Target: an in-plane stress of 5.470 GPa (within 0.700 GPa) for NbVO4 (Cmmm). The biaxial strain in the (100) plane is varied and each setting is calculated with MACE-MPA-0 in MACE 0.3.16. The answer is limited to the computed settings, which are -2, -1, +1 and +2 %.

First run: -1 %, giving -4.109 GPa. The value so far is too low. Since more stretching needs more tensile stress, the next run uses +2 %, which gives 7.112 GPa. With the target between the values at -1 % and +2 %, +1 % is tried next and gives 3.701 GPa. The target of 5.470 GPa lies between the results for +1 % and +2 %, which are neighbouring settings, but neither result is within the tolerance. The closest is +2 %, with 7.112 GPa. A straight line between the two results reaches the target at about +1.5 %.

In the following table, the runs are listed in the order in which they were carried out.

| strain (%) | in-plane stress (GPa) |
|---|---|
| -1 | -4.109 |
| 2 | 7.112 |
| 1 | 3.701 |